### Following the mean nearest-neighbour distance of AlB2AsP2 (P3m1) as the biaxial strain in the (10-10) plane changes, up to the target value

For AlB2AsP2 (P3m1), where does the mean nearest-neighbour distance hit 2.100 Å, to within 0.001 Å, as we vary the biaxial strain in the (10-10) plane? We find out with r2SCAN in the unnamed code. Keep in mind, though, that runs are possible at 0, +1, +2 and +3 % and nowhere in between.

First we try +1 %. That gives 2.085 Å.

What we have so far is too low. Physics helps here: stretching a crystal usually moves its atoms apart. Following that, the next setting is +3 %, and it gives 2.100 Å.

That is close enough, and with two runs made the search is finished.